At which share of Zn replaced by Mg does Zn2Cd4PdPt (Pmm2) have a volume per atom of 18.23 Å³? We accept a deviation of 0.05 Å³. The calculations use PBE in the unnamed plane-wave code. You can run the calculation at 0, 25, 50, 75 and 100 %, but at no other setting.

Run 1 is at 50 %. We get 18.35 Å³.
The value is too high. We do not yet know the direction. A second run at 75 % gives 18.59 Å³.
That was the wrong direction. The next run is at 0 %, on the other side. It gives 17.93 Å³.
We draw a straight line through the last two results. It meets the target at about 34 %. We run at 25 %, the closest setting we have, and get 18.12 Å³.
Settings 25 % and 50 % sit next to each other. The target 18.23 Å³ falls between their results. Neither is close enough. The nearer one is 25 %, with 18.12 Å³. Drawing a line between them, we reach the target at about 37 %.